Finding the share of Te replaced by Se that gives NaSc2AgTe4 (P4/mmm) a chosen lattice parameter a

Here the share of Te replaced by Se serves as the setting to be tuned. The goal is a lattice parameter a of 5.6271 Å for NaSc2AgTe4 (P4/mmm), within 0.0200 Å, as calculated with PBE in VASP. The available runs cover the settings 0, 25, 50, 75 and 100 %. No other setting can be run.

The initial setting is 50 %. It gives 5.7308 Å. The result lies above the target. To find the direction, a second run follows at 25 %, giving 5.8987 Å. A straight line through the last two runs reaches the target at about 65 %. The nearest available setting is 75 %, which gives 5.6708 Å. The direction was correct, but the step was too short. At 100 %, the result is 5.6136 Å. The result meets the target of 5.6271 Å within the tolerance. No further run is needed, and the search ends after four runs.

All runs are collected in the following table. They appear in the order in which they were carried out.

```
share replaced (%)   a (Å)
50                  5.7308
25                  5.8987
75                  5.6708
100                 5.6136
```